We searched for the pressure that brought the phonon-limited hole mobility at 300 K of BP (zinc blende) to 973 cm²/(V s), to within 9 cm²/(V s), using PBEsol calculations in Quantum ESPRESSO. For the mobility, the bands were fitted to HSE06 in VASP, and the electron–phonon couplings come from a GGA in Quantum ESPRESSO. Only a fixed set of settings was available for the simulations: 0, 5, 10 and 20 GPa.

A first calculation at 0 GPa yielded 1011 cm²/(V s).

The first run had used the setting at one end of the range, and its value came out too high. That left only settings on one side, so the next run used 5 GPa, which gave 977 cm²/(V s). That settled it. The result lay within the tolerance, and two runs had been enough.